The goal is a crystal with a longitudinal speed of sound of 4.38 km/s, within 0.05 km/s. The candidates are 10 crystals that contain selenium. We compute them one after another with PET-MAD-S 1.6 in UPET 0.3.1. Each candidate is listed with its known mean atomic mass.

| candidate | mean atomic mass (u) |
|---|---|
| Cd3PtTeSe3 (P4/mmm) | 112 |
| Cd2Hg6Te6SeS (R3m) | 144 |
| Ge2SeS (R-3m) | 64 |
| Zn3Cd2TeSe4 (Imm2) | 86 |
| MgZn3Se4 (P-43m) | 67 |
| MgPb2Se3 (P-3m1) | 113 |
| Cd2Cu4Si2Te3Se5 (Cm) | 82 |
| Pb2SeS3 (Fmm2) | 98 |
| Mg2Hg2TeSe3 (P3m1) | 102 |
| Mg3Zn3Se2S4 (P3m1) | 46 |

Earlier results for crystals that contain selenium show that a higher mean atomic mass mostly goes with a lower longitudinal speed of sound. This trend guides the choice of candidates.

We start with Mg2Hg2TeSe3, which gives 3.30 km/s. The result undershoots. A lower mean atomic mass should help, so we take Ge2SeS (64 u). It returns 4.57 km/s. A linear estimate from the last two results suggests a mean atomic mass near 70 u. The closest remaining candidate is MgZn3Se4, with 67 u. Its result is 4.41 km/s. It matches 4.38 km/s within the tolerance. The search ends after three runs.